Among 10 crystals of space group Cm that contain nitrogen, the goal is a linear thermal expansion coefficient at 300 K of 3.3 ×10⁻⁶/K, within 0.1 ×10⁻⁶/K. Candidates are calculated individually with PBEsol using VASP 6.6.1. Here is the formation energy for each candidate, taken from earlier calculations:

```
candidate  formation energy (eV/atom)
GaAl3N4                         -1.29
Ga3InN4                         -0.43
GaAlN2                          -1.07
B4P3N                           -0.31
ScGaN2                          -1.09
ScAl3N4                         -1.51
Al2GaPN2                        -0.79
Al3InN4                         -1.07
GaIn3N4                         -0.14
Ga3AlN4                         -0.85
```

Earlier results show that, for crystals of space group Cm that contain nitrogen, those with a higher formation energy mostly have a larger linear thermal expansion coefficient at 300 K. The choice of candidates follows this.

For the first calculation I took Ga3AlN4. The result is 3.5 ×10⁻⁶/K.

That is too high, so the next candidate should have a lower formation energy: GaAlN2, with -1.07 eV/atom. It gives 3.3 ×10⁻⁶/K.

So this is the one, and the search ends after two runs.